## Number of layers as a means of adjusting the ionisation energy of SnO (P4/nmm)

We sought the number of layers at which the ionisation energy of SnO (P4/nmm) reaches 4.46 eV, within 0.04 eV, using rev-vdW-DF2 calculations in VASP. The accessible settings are restricted to 1, 2, 3 and 4 layers.

The starting point was 3 layers, which gave 4.54 eV.
The result exceeded the target. A second run at 1 layer was needed to see which way to move, and it gave 5.60 eV.
Since the last step led away from the target, the next run was placed at 4 layers in the opposite direction. It yielded 4.45 eV.
This lies within the tolerance of the target value. No further runs are needed.

A complete record of the runs, in the order in which they were made, is given in the table below.

```
layers	ionisation energy (eV)
3	4.54
1	5.60
4	4.45
```